## Screening crystals of space group R3m for a target mean nearest-neighbour distance

We search 15 crystals of space group R3m for one with a mean nearest-neighbour distance of 2.184 Å (to within 0.030 Å), calculating candidates one by one with PBE in VASP.

The mean atomic mass is already known for each candidate and is listed below.

<table>
<tr><th>candidate</th><th>mean atomic mass (u)</th></tr>
<tr><td>MgZn3CdS5</td><td>49.3</td></tr>
<tr><td>VCu3SeS3</td><td>52.1</td></tr>
<tr><td>Mg4CdTe5</td><td>84.8</td></tr>
<tr><td>InBP2</td><td>46.9</td></tr>
<tr><td>ZrAlSiC</td><td>39.6</td></tr>
<tr><td>MgRuP2</td><td>46.8</td></tr>
<tr><td>Mg3Cd4O7</td><td>45.3</td></tr>
<tr><td>Mg2AsCl</td><td>39.7</td></tr>
<tr><td>ZnCdSeS</td><td>72.2</td></tr>
<tr><td>Mn2BiPO6</td><td>44.6</td></tr>
<tr><td>GaIn4Sb3P2</td><td>95.6</td></tr>
<tr><td>Ge2SnN4</td><td>45.7</td></tr>
<tr><td>Ga5Sb3As2</td><td>86.4</td></tr>
<tr><td>Al4BiAs3O12</td><td>36.7</td></tr>
<tr><td>Zr2Hf3CN4</td><td>78.6</td></tr>
</table>

Since earlier results for crystals of space group R3m mostly pair a higher mean atomic mass with a larger mean nearest-neighbour distance, we choose candidates accordingly. The first result, for MgZn3CdS5, is 2.387 Å. The result is above the target. Next is Al4BiAs3O12, with a lower mean atomic mass of 36.7 u, giving 1.856 Å. A straight line through the last two results puts the target at a mean atomic mass of about 44.5 u. The closest remaining candidate is Mn2BiPO6 (44.6 u), which gives 1.839 Å. The result for Mn2BiPO6 moved away from the target, against the rule of thumb, so the mean atomic mass is not all that counts. We continue the search. Since the value falls short, we try InBP2, whose mean atomic mass is higher at 46.9 u. It gives 2.171 Å. This crystal fits the search, and no further candidates need to be checked.